Search over biaxial strain in the (10-10) plane for a chosen mean nearest-neighbour distance of CdSe (wurtzite)

Calculations with HSEsol in the unnamed code are used to find the biaxial strain in the (10-10) plane at which CdSe (wurtzite) has a mean nearest-neighbour distance of 2.6297 Å, within 0.0010 Å. The set of permitted settings is limited to -2, -1, 0, +1 and +2 %.

A first calculation at 0 % gives 2.6261 Å. It is known that stretching a crystal usually moves its atoms apart. As the value so far is too low, +2 % is the appropriate next setting. It yields 2.6335 Å. Drawing a straight line through the last two results puts the target near +1.0 %. The next run uses +1 % and gives 2.6298 Å. With this result inside the tolerance, the workflow finishes after three runs.